Which of 11 crystals that contain gallium has a minimum direct gap of 0.45 eV, within 0.10 eV? The minimum direct gap is calculated for one candidate at a time with optB86b-vdW in VASP. Before these calculations, all structures were relaxed with PBEsol.

Each candidate's mean atomic mass is available in advance, as listed here.

| candidate | structure | mean atomic mass (u) |
|---|---|---|
| AlGa3In2P6 | Cm | 54 |
| VGaC2 | R3m | 36 |
| GaTlTeSe | Fmmm | 120 |
| AlGaCu2O4 | P-3m1 | 36 |
| GaN | wurtzite | 42 |
| GaIn6P7 | R3m | 70 |
| YScGaN3 | I4mm | 41 |
| GaAlN2 | R-3m | 31 |
| Al2GaInN4 | P3m1 | 37 |
| GaN | zinc blende | 42 |
| ScGaN2 | R-3m | 36 |

Trend from earlier results, limited to crystals that contain gallium: higher mean atomic mass, mostly smaller minimum direct gap. Candidates are picked accordingly. Run 1 is ScGaN2. Its minimum direct gap is 2.90 eV. Since the value is above the target, a candidate with a higher mean atomic mass follows: GaTlTeSe, at 120 u. Result: 0.31 eV. The value is below the target, so GaIn6P7 comes next. Its mean atomic mass, 70 u, is lower, and its result is 0.46 eV. This is the crystal that was looked for, after three runs.